The objective is a mean nearest-neighbour distance of 2.6010 Å for W4Si7Ge (Pm), to within 0.0010 Å, by adjusting the shear strain between [100] and [010]. Each run is a PET-OMat-S calculation in UPET. Calculations are available only at the following settings: 0, +1.8, +3.6 and +5.4 %.

The starting point is 0 %. The result there is 2.6095 Å. The first run used the setting at one end of the available range, and its result was too high. Only settings on one side therefore remain, and the next run uses +1.8 %. It gives 2.6075 Å. The previous step moved toward the target without reaching it. A run further on, at +5.4 %, yields 2.5868 Å. Using a linear estimate from the last two runs, the target lies at about +2.9 %. The nearest available setting, +3.6 %, gives 2.6003 Å. This satisfies the tolerance, and the search is concluded.

The table below lists each run described above, in the order performed.

```
strain (%)  mean nearest-neighbour distance (Å)
0                                        2.6095
1.8                                      2.6075
5.4                                      2.5868
3.6                                      2.6003
```